We seek the biaxial strain in the (001) plane for which the calculated density of ZrHf4N5 (I4/mmm) equals 12.600 g/cm³ within 0.040 g/cm³. All runs use PET-MAD-S 1.6 in UPET. Runs can be carried out at -2, -1, 0, +1 and +2 %, and at no other setting.

The search starts at 0 %. The result there is 12.389 g/cm³. Result so far: too low. Physical basis for the next step: stretching a crystal usually lowers its density. Next setting: -2 %, giving 12.809 g/cm³. A linear estimate gives about -1.0 %. The next run uses the nearest available setting, -1 %, and yields 12.598 g/cm³. This meets the target of 12.600 g/cm³ within the tolerance. The search is complete.